**Finding the biaxial strain in the (0001) plane that gives Zn3Hg3SeS5 (P3m1) a chosen volume per atom**

Let us ask at what biaxial strain in the (0001) plane the volume per atom of Zn3Hg3SeS5 (P3m1) equals 22.72 Å³, allowing a tolerance of 0.06 Å³. The answer comes from calculations with WC, made in SIESTA. We are restricted to the settings -2, -1, 0, +1 and +2 %, since these are the only ones for which calculations can be run.

The first run, at 0 %, gives 23.28 Å³. It helps here to recall that stretching a crystal usually gives it more volume. The value obtained so far is too high, so the next run uses -1 %, on the side this indicates, and yields 23.00 Å³.

A straight line through the last two points meets the target at about -2.0 %. The nearest available setting, -2 %, yields 22.72 Å³. The target of 22.72 Å³ is thus met within the tolerance, and the search ends.